Among 12 crystals of two elements, one with a band gap of 3.541 eV within 0.100 eV is sought. RPBE calculations in Elk 10.4.9 treat one candidate at a time. All crystal structures are those relaxed with PBE before the present runs.

The candidates and their mean atomic masses, known in advance:

| candidate | structure | mean atomic mass (u) |
|---|---|---|
| MgSe | wurtzite | 51.64 |
| AlSb | wurtzite | 74.37 |
| SiGe | rock salt | 50.36 |
| MgTe | wurtzite | 75.95 |
| SiPb | rock salt | 117.64 |
| Ta2W | P-3m1 | 181.91 |
| SiO2 | rutile | 20.03 |
| MgO | wurtzite | 20.15 |
| MgS | wurtzite | 28.18 |
| K2Se | antifluorite | 52.39 |
| Cs2S | antifluorite | 99.29 |
| AlIr | CsCl type | 109.60 |

Among crystals of two elements, a higher mean atomic mass has mostly gone with a smaller band gap in earlier results. The choice of the next candidate relies on this, within crystals of two elements only. Starting with MgSe, the calculated band gap is 2.757 eV. The result falls short of the target. Next is MgS, whose mean atomic mass is lower at 28.18 u, and it gives 3.602 eV. This crystal is the one that was looked for. No further candidates are checked.